Selecting from crystals of four elements for a required Young's modulus

The aim is to find which of 10 crystals of four elements has a Young's modulus of 147.5 GPa to within 10.0 GPa. Candidates are taken one at a time and calculated with MACE-MPA-0 in MACE.

From earlier calculations, the volume per atom of each candidate is already known. The values are listed below.

| candidate | structure | volume per atom (Å³) |
|---|---|---|
| SrEuTi2O6 | P4/mmm | 12.268 |
| Si2SnPbO8 | Pm | 10.724 |
| ZrNbCrN3 | P3m1 | 10.467 |
| Ni3Pd2Pt3Si4 | Pm | 13.436 |
| Zr3Hf2Pb5O15 | R3m | 15.064 |
| ZrHf3PC3 | Pmmm | 13.953 |
| ZnCdSn2Sb4 | I-4 | 34.061 |
| ZrHf2NbN4 | Pmm2 | 11.692 |
| Hg4Te2SeS | R3m | 33.074 |
| TaNbSiC | R3m | 14.266 |

In crystals of four elements, as earlier results show, the Young's modulus mostly decreases as the volume per atom becomes larger. This served as our guide in the search.

1. For ZrHf2NbN4, the first candidate, the calculated Young's modulus is 289.9 GPa.
2. Too high, so we move to a larger volume per atom. The candidate Zr3Hf2Pb5O15 has 15.064 Å³ and gives 142.7 GPa.

This is the crystal we were looking for, so the search ends here.